The question for ZnTe (zinc blende) is at which strain along [110] under uniaxial stress its volume per atom reaches 28.689 Å³, within 0.030 Å³. I am answering it with r2SCAN calculations in VASP. I have set up calculations at -2.4, -1.2, 0, +1.2 and +2.4 % only. Settings between these values are not possible.

I started at 0 %, which gives 28.545 Å³. The value so far was too low. Since stretching a crystal usually gives it more volume, I moved to +1.2 %, on the side this points to, and obtained 28.694 Å³.

That is close enough to the target of 28.689 Å³, and the search ends here. The runs, interpolated, give about +1.16 % as the setting for exactly 28.689 Å³.